### Finding the biaxial strain in the (110) plane that gives ZnCu2O4 (I4_1/a) a target in-plane stress

The question is which biaxial strain in the (110) plane brings the in-plane stress of ZnCu2O4 (I4_1/a) to -1.6 GPa within 0.2 GPa. I calculate this with PET-OMAD-S in UPET 0.3.1. I could only run the calculations at -1, -0.5, +0.5 and +1 %.

I start at -0.5 %, which gives -0.9 GPa. So far the result is too high, and more stretching needs more tensile stress. I therefore tried -1 % next and got -1.7 GPa.

With this, the search is done. The result is within the tolerance, and it took two runs. An interpolation between runs puts exactly -1.6 GPa at about -0.938 %.